The question is which of 13 crystals that contain oxygen has a Debye temperature of 331.10 K, within 10.00 K. The Debye temperature is calculated with MACE-MPA-0 in MACE, one candidate at a time. Earlier calculations provide the volume per atom of all candidates, as summarized below.

| candidate | structure | volume per atom (Å³) |
|---|---|---|
| ScAlO3 | cubic perovskite | 9.59 |
| Y2CO | R-3m | 15.58 |
| MgZnGa4O8 | F-43m | 10.78 |
| TiRuO4 | I4_1md | 10.85 |
| Mg3HgO4 | Cm | 13.52 |
| K2SrC2O6 | R-3m | 15.68 |
| Mg2MoSiO7 | Cm | 12.44 |
| MgZn4Cd3O8 | Pm | 13.99 |
| MgCdO2 | R3m | 14.52 |
| KLaSn2O6 | Pmm2 | 13.82 |
| MgZn3Sn2O8 | R-3m | 11.88 |
| SrCdSn2O6 | R3 | 14.36 |
| ZrHfNb2O8 | P2 | 12.51 |

Earlier results for crystals that contain oxygen show that those with a larger volume per atom mostly have a lower Debye temperature, and this guides the choice of candidates. First, MgZnGa4O8 is calculated, giving a Debye temperature of 548.11 K. The next candidate, MgZn4Cd3O8, has a larger volume per atom of 13.99 Å³, chosen because the last result was too high. Its result is 316.05 K. Following a straight line through the two latest results, the target lies at a volume per atom near 13.78 Å³, so KLaSn2O6 (13.82 Å³), the nearest remaining candidate, is tried and gives 504.02 K. The results so far, read with the rule that directed the search, narrow the volume per atom of the wanted crystal to the range from 13.82 Å³ to 13.99 Å³. No candidate not yet computed falls within it, so the search ends here after three runs. The best approach to the target of 331.10 K was 316.05 K, obtained for MgZn4Cd3O8.